### Finding the pressure at which AlH3 (R-3c) reaches a target maximum zone-centre phonon frequency without LO shift

We look for the pressure that brings the maximum zone-centre phonon frequency without LO shift of AlH3 (R-3c) to 1944.26 cm⁻¹ (tolerance 2.00 cm⁻¹), using LDA in VASP. Runs are possible only at 0, 1.5, 3, 4.5 and 6 GPa.

A run at 4.5 GPa opens the search with 1975.51 cm⁻¹. This exceeds the target, but one result cannot say which way to move. A second run at 3 GPa gives 1965.36 cm⁻¹. A straight line through the last two runs reaches the target near -0.1 GPa. The nearest available setting is 0 GPa, which gives 1944.52 cm⁻¹. This meets the target of 1944.26 cm⁻¹ within the tolerance, and the search stops.